This page records a search for the biaxial strain in the (001) plane that brings the mean nearest-neighbour distance of Si3N4 (Fd-3m) to 1.8071 Å (tolerance 0.0005 Å), using PBEsol as implemented in Quantum ESPRESSO. Results can be obtained at -0.5, 0, +0.5 and +1 %, but not at intermediate or further settings.

The value obtained at 0 %, the starting point, is 1.8051 Å. The result up to this point is too low. Given that stretching a crystal usually moves its atoms apart, the setting +1 % is taken next, and it gives 1.8094 Å. From a linear estimate based on the last two runs, about +0.47 % is expected to give the target. The calculation is therefore run at +0.5 % and returns 1.8072 Å. The tolerance is satisfied with this run, which concludes the search after three runs.